# Search among crystals of three elements by band gap

This section searches 15 crystals of three elements for one with a band gap of 5.70 eV, within 0.20 eV, calculating one candidate at a time with revPBE in SIESTA. Geometries come from an earlier relaxation with PBE.

Below, each candidate appears with its known mean atomic mass.

```
candidate	structure	mean atomic mass (u)
AlPO4	P3_221	20.33
CdGeAs2	I-42d	83.72
LiGaSe2	I-42d	58.65
YMnO3	R3	38.37
Si7GeC8	P3m1	22.83
MnFe6Co	I4/mmm	56.12
La4Ni3O8	I4/mmm	57.31
FePdPt	P3m1	119.12
Hf3SnO8	P-4m2	65.18
Mn2AlB2	Cmmm	31.70
Zn2Al2O5	P6_3/mmc	29.41
Mg3ZnSe4	Cmmm	56.77
SiGeO4	I-4	27.45
Zr3GeO8	Immm	39.52
Hf4NbN5	I4/mmm	87.69
```

In earlier results for crystals of three elements, those with a higher mean atomic mass were mostly the ones with a smaller band gap. This is used to pick the next candidate.

First comes YMnO3, whose band gap comes out as 0.55 eV.

For AlPO4, chosen for its lower mean atomic mass of 20.33 u after a result that was too low, the calculation gives 5.76 eV.

That is close enough to 5.70 eV, so the search stops after two runs.